Looking through crystals of space group Pmm2 for the right bulk modulus

Here the task was to find, among 11 crystals of space group Pmm2, a crystal with a bulk modulus of 158 GPa (tolerance 9 GPa). We worked through them one by one with MACE-MPA-0 calculations in MACE. Earlier calculations had already given us the volume per atom of all the candidates. They are listed here.

```
candidate,volume per atom (Å³)
Zr3Hf4Sn,22.6
Zr2HfTaNb4W4,19.0
Ag12Sn3Sb,19.6
MnFeCoNi5,11.3
Fe3Co2Ni7,11.2
CoPdGe2,14.4
Ni3Pd3Sn2,14.8
MnCoNiPd,12.9
Ir5Re3,14.6
Ba2SrHf3O9,14.6
TaVN2,9.9
```

Earlier work on crystals of space group Pmm2 had shown that a larger volume per atom mostly meant a lower bulk modulus, so we chose accordingly.

The search began with CoPdGe2, at 124 GPa. Since the result was below the target, we moved to a smaller volume per atom and took MnCoNiPd (12.9 Å³), which gave 163 GPa. This was the crystal we wanted, so we stopped there.